### Tuning the surface energy of VMoN2 (P-6m2) by thickness of a film with (11-20) faces

Calculations with r2SCAN in VASP 6.6.1 are used to find the thickness of a film with (11-20) faces that gives VMoN2 (P-6m2) a surface energy of 2.778 J/m², with a tolerance of 0.007 J/m². Runs are available at 4.2, 5.6, 7 and 8.4 Å and at no intermediate or further settings.

The run at 5.6 Å is the first and gives 2.792 J/m². Because the value is too high and one point does not give the direction, the next run is at 4.2 Å. The result is 2.902 J/m². Since the last step was in the wrong direction, 7 Å on the other side is tried next. The result is 2.774 J/m². Since this is close enough to 2.778 J/m², the search is complete.